At which strain along a shortest lattice vector under uniaxial stress does the band gap of AgBiCl4 (single layer) reach 1.52 eV, within 0.01 eV? This is answered with PBEsol calculations in Quantum ESPRESSO 7.5. Possible runs are restricted to the settings 0, +1, +2 and +4 %.

At +4 % the result is 1.41 eV.

Next run: +1 %, which gives 1.57 eV. It was chosen because the first run used a setting at one end of the range and gave too low a value, so all remaining candidates lie on one side.

From the last two results, a straight line meets the target at roughly +1.9 %. The run at +2 %, the closest available, gives 1.52 eV.

With 1.52 eV at +2 %, the target is met. In total three runs were made.